**V2O5 (I4/mmm): adjusting the pressure to reach a given volume per atom**

Using CP2K 2026.2 and PBE, we look for the pressure at which the calculated volume per atom of V2O5 (I4/mmm) equals 15.417 Å³, allowing a deviation of 0.060 Å³. Only 0, 2.5, 5 and 10 GPa are available as settings for the runs, and any answer must be chosen from among them.

We begin with a run at 0 GPa, which gives 15.604 Å³. Since the value is too high and pressure lowers the volume per atom, there is no need to test settings on the other side. The next run, at 2.5 GPa, produces 15.315 Å³. Since 0 GPa and 2.5 GPa are neighbouring settings and neither of their results comes within the tolerance of the target, there is nothing left to try, even though the target of 15.417 Å³ lies between them. We therefore record 2.5 GPa, with 15.315 Å³, as the closest setting, and note that linear interpolation puts the target at about 1.6 GPa.